# Finding the pressure that gives ZnBe2Al2Ni (Pm) a target lattice parameter a

We ask at which pressure the lattice parameter a of ZnBe2Al2Ni (Pm) reaches 5.4225 Å, within 0.0100 Å. We answer this with PBE calculations in VASP. Calculations are available only at 0, 4, 8 and 12 GPa.

We begin with 0 GPa, which gives 5.6009 Å.

The result to date is too high. The next step follows from the fact that pressure usually shortens the lattice parameters. Setting 4 GPa gives 5.5071 Å.

A linear estimate from the last two runs points to about 7.6 GPa. We run the closest available setting, 8 GPa. This yields 5.4272 Å.

It matches 5.4225 Å within the tolerance. The search ends after three runs.

All runs are listed below in the order in which they were made.

| pressure (GPa) | a (Å) |
|---|---|
| 0 | 5.6009 |
| 4 | 5.5071 |
| 8 | 5.4272 |